Adjustment of the lattice parameter c of PdTe2 (CdI2 type) by variation of pressure

At which pressure does PdTe2 (CdI2 type) attain a lattice parameter c of 4.95 Å, within 0.01 Å? The question was addressed by a series of PBEsol calculations in GPAW. Of all conceivable settings, runs are possible only at 0, 1, 2 and 3 GPa.

The first setting tested was 0 GPa, giving 5.06 Å. As the result is too high and pressure usually shortens the lattice parameters, the search was moved accordingly. With 2 GPa, 4.98 Å was obtained. A linear estimate from the last two results places the target near 2.8 GPa. The closest available setting is 3 GPa, which gave 4.95 Å. This lies within the tolerance, and the search was completed.